The aim is to find the pressure that gives MnCoNi6 (R-3m) a volume per atom of 11.177 Å³, to within 0.040 Å³. We run calculations with MEAM in LAMMPS to find it. Only the following settings are possible for the runs: 0, 4, 8 and 16 GPa.

The first result, at 4 GPa, is 10.950 Å³.

The result was too low, so the setting had to change. From physics, pressure lowers the volume per atom. This points to 0 GPa, which gave 11.180 Å³.

That is close enough to the target of 11.177 Å³. The search stops here.

Between the runs, interpolation gives about 0.05 GPa for exactly 11.177 Å³.